**Step by step: setting the mean nearest-neighbour distance of SnO2 (rutile) with the biaxial strain in the (001) plane**

For SnO2 (rutile), we want to find the biaxial strain in the (001) plane at which the mean nearest-neighbour distance comes to 1.96 Å, within 0.01 Å. We answer this with calculations using rigid-ion Morse in LAMMPS 22 Jul 2025. It helps to know from the start that runs are possible only at -4.5, -3, -1.5 and 0 % and at no setting in between.

Our first calculation is at 0 %, and the result is 2.04 Å. At this point the result is too high. Here a basic fact helps us: stretching a crystal usually moves its atoms apart. Following it, we choose -3 % for the next run and obtain 1.98 Å. A linear estimate from the last two runs puts the target at about -4.0 %. The nearest setting we can use is -4.5 %, which gives 1.96 Å. Because this is within the tolerance, the search is finished after three runs.